## Setting the density of CoMoSi (half-Heusler) with the biaxial strain in the (001) plane: a worked example

We want the density of CoMoSi (half-Heusler) to equal 7.32 g/cm³, within 0.01 g/cm³. The setting we vary is the biaxial strain in the (001) plane. Each run is a PBEsol calculation in GPAW. Keep in mind that only a few settings are available. They are -3, -2, -1 and 0 %.

Our starting point is −3 %. There the calculation gives 7.53 g/cm³. The current value is too high. Here the physics helps, since stretching a crystal usually lowers its density. The next setting is therefore −2 %. It gives 7.47 g/cm³. A linear estimate from the last two runs points to about +0.5 %. We cannot use that exact value. The closest setting is 0 %, and it gives 7.32 g/cm³. This result is within the tolerance. No more runs are needed.

Here are all the runs from this text, one per row, in the order they were made.

| strain (%) | density (g/cm³) |
|---|---|
| −3 | 7.53 |
| −2 | 7.47 |
| 0 | 7.32 |